### Finding the biaxial strain in the (0001) plane for a target density in CoPd (P-3m1)

We look for the biaxial strain in the (0001) plane that brings the density of CoPd (P-3m1) to 10.534 g/cm³ (tolerance 0.020 g/cm³), calculating with MEAM in LAMMPS. Settings available for runs: -3, -2, -1 and 0 %. Intermediate values are not covered.

The first run, at -1 %, gives 10.648 g/cm³. The current result is too high, and stretching a crystal usually lowers its density. The search therefore moves to 0 % and obtains 10.527 g/cm³. That is close enough to the target of 10.534 g/cm³, and no further runs are needed.